## Finding the share of Te replaced by Se that gives ZnBeTe2 (R3m) its target lattice parameter a

At which share of Te replaced by Se does the lattice parameter a of ZnBeTe2 (R3m) hit 4.0115 Å, within 0.0200 Å? We find out by running r2SCAN calculations in the unnamed plane-wave code. For this study, runs are limited to 0, 33.3, 50, 83.3 and 100 %, with nothing in between.

First up is 0 %, giving 4.1640 Å. Run one was already at the end of the range, and the value was too high. That leaves one direction to go, so the next run used 50 %. Result: 4.0000 Å. That is inside the tolerance, so the search stops here after two runs. Exactly 4.0115 Å would fall at about 46.5 %, going by interpolation between the runs.